# Finding the strain along [111] under uniaxial stress that gives Cs2PtCl6 (Fm-3m) a chosen volume per atom

For Cs2PtCl6 (Fm-3m), we search for the strain along [111] under uniaxial stress that brings the volume per atom to 29.52 Å³, accepting any result within 0.01 Å³. All runs use PBEsol in VASP. Runs are available at -0.5, 0, +0.5 and +1 % and at no other settings.

The first run, at -0.5 %, gives 29.37 Å³. The value obtained so far is too low. Since stretching a crystal usually gives it more volume, the next run uses 0 %, which gives 29.44 Å³. Fitting a straight line through the last two runs, we expect the target near +0.57 %. The closest setting available is +0.5 %, and there the result is 29.53 Å³. With this result inside the tolerance, we stop after three runs.